The question is at which pressure the density of MgZn2O3 (P-3m1) reaches 6.14 g/cm³, within 0.02 g/cm³. This can be answered with calculations using PET-MAD-S 1.6 in UPET 0.3.1. Runs can be set up at 0, 3, 6, 9 and 12 GPa, but not at any setting other than these.

The first calculation is at 0 GPa and yields 5.86 g/cm³. So far the result is too low, and because pressure raises the density, the search moves to 6 GPa. That run gives 6.05 g/cm³. From a straight line through the two most recent results, the target should be at about 8.8 GPa. The run at 9 GPa, as close as possible to that, gives 6.14 g/cm³. This result is close enough to 6.14 g/cm³, and the search ends after three runs.